Which of 9 crystals that contain cadmium has a volume per atom of 25.6 Å³, within 0.8 Å³? The volume per atom is calculated with MACE-MPA-0+D3(BJ) in MACE, one candidate at a time.

Known values of mean atomic mass for the candidates are listed below.

```
candidate	structure	mean atomic mass (u)
CdS2	Pa-3	59
Cd3Br4Cl2	P-1	81
ZnCd3Se2S2	Cmm2	78
Cd2SiSnO6	R3	47
GaInCdO4	Imma	52
Cd3Te2Se	I-4m2	112
MnCdTe2	Cm	106
Cd3Se3O10	P2_1	46
Mg2CdSeS2	Cmc2_1	51
```

Previous results for crystals that contain cadmium relate the two properties. Those with a higher mean atomic mass mostly have a larger volume per atom, and this directs the choice. The search starts with Cd2SiSnO6, which gives 11.9 Å³. This is too low, so a crystal with a higher mean atomic mass is next: Cd3Br4Cl2, with 81 u. It gives 27.6 Å³. A linear estimate places the target at a mean atomic mass of about 77 u. Among those not yet calculated, ZnCd3Se2S2 comes closest with 78 u. It yields 25.4 Å³. This crystal is the one sought, and the search ends.